The target for NaCrS2 (R-3m) is a band gap of 0.84 eV, within 0.01 eV. The setting to find is the biaxial strain in the (0001) plane, and PBE calculations in GPAW are used for it. The crystal structures were relaxed beforehand with PBEsol. The available settings are -3, -2, -1 and 0 %, and no others.

The first run, at 0 %, gives 1.01 eV.
We started at the end of the range, and the result came out too high. That leaves settings on one side only. Next is -1 %, which gives 0.93 eV.
The last two runs, joined by a straight line, point to about -2.1 %. So the next run is at -2 %, the nearest setting available, and it gives 0.84 eV.
With 0.84 eV at -2 %, the target is met after three runs.